TiSiC2 (P3m1): the biaxial strain in the (0001) plane that gives a chosen minimum optical phonon frequency

For TiSiC2 (P3m1), the biaxial strain in the (0001) plane is sought at which the minimum optical phonon frequency equals 55.33 cm⁻¹ to within 0.60 cm⁻¹. The runs use PBE in VASP 6.6.1. Calculations can be done at 0, +1.2, +2.4 and +3.6 % and at no other setting.

The first value, obtained at +3.6 %, is 61.57 cm⁻¹. A value that is too high at the outermost setting leaves a single direction open. The search therefore continues with +2.4 % and obtains 59.43 cm⁻¹. A straight line through the two latest results crosses the target near +0.1 %. The closest available setting is 0 %, and it yields 49.77 cm⁻¹. A straight line through the last two runs reaches the target at about +1.4 %. The nearest setting available is +1.2 %, which gives 55.53 cm⁻¹. With this value the target of 55.33 cm⁻¹ is met, and no further run is needed.

Every run described above is included in the table below, which keeps the order in which the runs were made.

| strain (%) | min. optical phonon at Γ (cm⁻¹) |
|---|---|
| 3.6 | 61.57 |
| 2.4 | 59.43 |
| 0 | 49.77 |
| 1.2 | 55.53 |